### Searching crystals that contain hafnium for a target formation energy

Among 11 crystals that contain hafnium, we looked for a formation energy of -0.5167 eV/atom, within 0.1000 eV/atom. The formation energy was computed with PBEsol in VASP 6.6.1 for one candidate at a time.

The candidates and their mean nearest-neighbour distance, taken from earlier calculations, are given below.

| candidate | mean nearest-neighbour distance (Å) |
|---|---|
| ZrHf2V2O10 (R3m) | 2.0661 |
| HfTiMo2N4 (Pmm2) | 2.1350 |
| Ca2ZrHfO6 (P4/mmm) | 2.2035 |
| Hf2TaC3 (P-3m1) | 2.2604 |
| HfWO5 (Pmm2) | 1.8892 |
| ZrHf2SnO8 (Pmmm) | 2.0756 |
| HfSnSe4 (I4_1/a) | 2.6304 |
| CaHfHg3Pd7 (Pm) | 2.6733 |
| ZrHfCo4Si4 (Cmmm) | 2.3457 |
| HfSi2GeO8 (Pm) | 1.8377 |
| ZrHf3CN (Amm2) | 2.2340 |

Among crystals that contain hafnium, a larger mean nearest-neighbour distance mostly goes with a higher formation energy, according to earlier results. This trend guided the search.

For HfWO5, the first candidate, the formation energy is -2.6568 eV/atom. The result falls short of the target. Hf2TaC3, with its larger mean nearest-neighbour distance of 2.2604 Å, gives -0.9475 eV/atom. A linear estimate places the target near a mean nearest-neighbour distance of 2.3540 Å. The closest remaining candidate is ZrHfCo4Si4, with 2.3457 Å, which gives -0.8656 eV/atom. To raise the result, we chose HfSnSe4, whose mean nearest-neighbour distance is larger (2.6304 Å). This gives -0.6968 eV/atom. The value is too low. The next candidate, CaHfHg3Pd7, has a larger mean nearest-neighbour distance of 2.6733 Å and gives -0.3831 eV/atom. The search ends here with no result. The mean nearest-neighbour distance sought lies between 2.6304 Å and 2.6733 Å, as follows from the computed values and the search rule. None of the uncomputed candidates falls in this window. The closest result remains that of CaHfHg3Pd7, at -0.3831 eV/atom, against a target of -0.5167 eV/atom.